### Locating the biaxial strain in the (001) plane at which HfGeO4 (Cmmm) attains a prescribed density

The question here is at which biaxial strain in the (001) plane the density of HfGeO4 (Cmmm) reaches 7.652 g/cm³, within 0.020 g/cm³, and calculations with rMS-RPBEl in VASP are used to answer it. Runs are possible at no settings other than 0, +1, +2 and +3 %, so the question can be answered only to within the spacing of this set.

The first run, at +2 %, gives 7.596 g/cm³. It is known that stretching a crystal usually lowers its density. With the current value too low, this fixes the side on which the search must continue, and the run with +1 % returned 7.707 g/cm³. Although the results for +1 % and +2 %, which are neighbours among the available settings, bracket 7.652 g/cm³, neither falls within the tolerance, and the search closes without success. The closer result belongs to +1 %, at 7.707 g/cm³, and a linear interpolation places the target at roughly +1.5 %.